The question here is the pressure at which the lattice parameter a of Ga2In3As3P2 (R3m) comes to 4.074 Å, within 0.003 Å. It is answered by calculations with r2SCAN in VASP. Calculations can be done at 0, 1, 2 and 3 GPa and at no other setting.

The first run, at 0 GPa, gives 4.133 Å.
It is known that pressure usually shortens the lattice parameters. With the current value too high, the search continues at 1 GPa, which yields 4.112 Å.
The last two runs, joined by a straight line, point to about 2.8 GPa. At 3 GPa, the nearest setting available, the result is 4.074 Å.
With this value the target of 4.074 Å is met, and no further run is needed.